The task is to find, among 12 crystals that contain aluminium, a crystal with a maximum zone-centre phonon frequency without LO shift of 424.08 cm⁻¹, within 20.00 cm⁻¹. Candidates are calculated one after another with SevenNet-l3i5 in SevenNet. The following table gives the volume per atom of the candidates, as obtained in earlier calculations.

\begin{tabular}{lrr}
\hline
candidate & structure & volume per atom (Å³) \\
\hline
Al2SnPbO6 & I-42m & 10.788 \\
TaAl2 & P6/mmm & 16.107 \\
Al3Co & Cu3Au type & 13.563 \\
Al4InSb5 & Cm & 31.404 \\
Al3Cu3Rh2 & P-6m2 & 14.804 \\
VAlCu4O6 & F222 & 9.956 \\
TaNb5Al4Mo6 & C2 & 16.503 \\
AlIr7 & I4/mmm & 14.407 \\
LaYAl2S6 & R32 & 20.331 \\
Sc3AlO6 & R3 & 11.082 \\
V6AlAs & Pm-3 & 13.695 \\
ZnAlAu & half-Heusler & 18.871 \\
\hline
\end{tabular}

Since earlier results for crystals that contain aluminium show that a larger volume per atom mostly comes with a lower maximum zone-centre phonon frequency without LO shift, the candidates are chosen with this in mind. The calculation for TaNb5Al4Mo6, the first candidate, yields 327.88 cm⁻¹. Too low. We move to a smaller volume per atom and take Al3Co, whose volume per atom is 13.563 Å³. The result is 417.31 cm⁻¹. Since this is within the tolerance, this crystal is the one that was looked for.